This search goes through 12 crystals that contain beryllium to find one with an electronic permittivity of 17.3, within 0.5. The electronic permittivity is calculated with PBE in VASP, one candidate at a time.

From earlier calculations we already know the minimum direct gap of each candidate. The table lists them.

| candidate | structure | minimum direct gap (eV) |
|---|---|---|
| YBe2N2Cl | P-6m2 | 1.7 |
| LiBeBi | P6_3/mmc | 1.3 |
| LiBeSb | P6_3/mmc | 1.5 |
| BeS | rock salt | 4.2 |
| BeF2 | fluorite | 7.3 |
| Li2Be2CS | P4mm | 2.0 |
| Be2SeS | P-4m2 | 2.8 |
| LiBeAs | P6_3/mmc | 1.8 |
| La2BeP2Te | P-6m2 | 1.8 |
| NaBe2BO3F2 | R32 | 5.6 |
| BeF2 | rutile | 8.7 |
| BeF2 | P3_121 | 8.4 |

Since earlier results for crystals that contain beryllium show that a larger minimum direct gap mostly comes with a lower electronic permittivity, the minimum direct gap gives us a hint about where to look. First on the list is Li2Be2CS, which gives an electronic permittivity of 7.0. This is too low, so a crystal with a smaller minimum direct gap is taken next: LiBeBi, with 1.3 eV. It gives 17.6. That value is close enough to the target of 17.3, and this crystal is the one the search was after. It took two runs.